Searching crystals that contain sodium for a crystal with a given volume per atom

Among 12 crystals that contain sodium, we look for a volume per atom of 11.32 Å³ within 0.70 Å³, running AM05 calculations in SIESTA for one candidate at a time.

The table below lists the mean atomic mass of each candidate, which is already known.

```
candidate      structure  mean atomic mass (u)
NaAg2             P6/mmm                    80
Na2SeO4             Cmcm                    27
NaLiTaNbO6            R3                    40
Na3SbS4            I-43m                    40
KNaSeO4            P-3m1                    29
NaSc2CuTe4        P4/mmm                    86
NaBi3           P6_3/mmc                   162
NaLiHgTe2          P-4m2                    97
NaBeAs      half-Heusler                    36
NaTi2O4           spinel                    26
NaScBi2As2          Pmm2                   106
NaLu2AgO4          I-4m2                    68
```

For crystals that contain sodium, earlier results show that the volume per atom mostly rises with the mean atomic mass, with a higher mean atomic mass giving a larger volume per atom. This steers the search. First we calculate NaSc2CuTe4 and obtain 25.10 Å³. Too high. We therefore turn to NaTi2O4, whose mean atomic mass is lower at 26 u, and obtain 11.50 Å³. With this result the crystal matches 11.32 Å³, and the search stops after two runs.